How the strain along a shortest lattice vector under uniaxial stress sets the effective electron mass of Mo2SeS3 (single layer)

For Mo2SeS3 (single layer), we look for the strain along a shortest lattice vector under uniaxial stress that brings the effective electron mass to 0.57 mₑ, allowing a tolerance of 0.01 mₑ. Each run is a PBEsol calculation in VASP. Only the following settings can be computed: -0.8, 0, +0.8 and +1.6 %.

We begin at 0 %, which gives 0.51 mₑ.

We are too low so far, but one point alone does not show the direction. A run at -0.8 % gives 0.56 mₑ.

That lies close enough to the target of 0.57 mₑ, and the search is complete after two runs.